Which of the crystals of space group I4/mmm has the wanted formation energy

Question: which of 12 crystals of space group I4/mmm has a formation energy of −1.1779 eV/atom, within 0.0500 eV/atom? Method: LDA in Quantum ESPRESSO 7.5, one candidate per run. The volumes per atom of the candidates come from earlier calculations. They are as follows.

| candidate | volume per atom (Å³) |
|---|---|
| ScAg2 | 17.35 |
| Hf2Cd | 20.18 |
| NaZn2Al2 | 17.94 |
| NbAl3 | 15.29 |
| TaAl3 | 15.19 |
| KLi2BN2 | 10.92 |
| WGe2 | 14.62 |
| Ga2SeO2 | 12.77 |
| Nb2S5 | 33.10 |
| VAl3 | 14.00 |
| Ti2In | 17.41 |
| Sc2InN3 | 11.34 |

Earlier data on crystals of space group I4/mmm link the volume per atom to the formation energy. A larger volume per atom there mostly means a higher formation energy. This directs the search.

The first run is for Nb2S5. Its formation energy is −0.5587 eV/atom. Too high. Hf2Cd is chosen next for its smaller volume per atom of 20.18 Å³. The result is −0.1272 eV/atom. The result for Hf2Cd moved away from the target, against the rule of thumb. The volume per atom is not all that counts. A value that is too high calls for a smaller volume per atom, so Sc2InN3, whose volume per atom is 11.34 Å³, is calculated next, giving −1.5217 eV/atom. A straight line through the last two results puts the target at a volume per atom of about 13.52 Å³. Of the candidates left, VAl3 comes nearest, with 14.00 Å³. It gives −0.2947 eV/atom. The last two points, joined by a straight line, reach the target near a volume per atom of 12.09 Å³. Ga2SeO2 is the nearest candidate left (12.77 Å³). It gives −1.1603 eV/atom. The crystal meets the target. No further candidates are needed.